Finding the strain along [001] under uniaxial stress that gives Tl3AsSe2S (Cm) the wanted volume per atom

At which strain along [001] under uniaxial stress does the volume per atom of Tl3AsSe2S (Cm) reach 31.273 Å³, within 0.020 Å³? I answer this question with PBE calculations in the unnamed code. For this question, I am limited to -1.6, -0.8, 0, +0.8 and +1.6 %.

I begin at 0 %, which gives 31.111 Å³. My result is too low at this point. Since stretching a crystal usually gives it more volume, the next setting should be +0.8 %. It gives 31.185 Å³. Fitting a straight line through the two latest runs, I estimate +1.75 %. At +1.6 %, the closest setting available, the value is 31.270 Å³. That is close enough to the target of 31.273 Å³, and I stop after three runs.